The task was to determine at which pressure Mg2SiO4 (I4/mmm) has a minimum direct gap of 6.42 eV to within 0.02 eV. I answered it with HSE06@PBE runs in GPAW. The geometries come from a prior relaxation with PBE. In this setup, runs are possible only at 0, 2.5, 5 and 10 GPa.

At 0 GPa, the first result was 5.98 eV.

I started at the end of the available range and got a value that was too low. That leaves only the settings on one side, and I continued with 5 GPa, which gave 6.21 eV.

From a straight line through the last two runs I expected the target near 9.6 GPa. The run at 10 GPa, the nearest setting, gave 6.43 eV.

The result lies within the tolerance of the target, so no further runs are needed.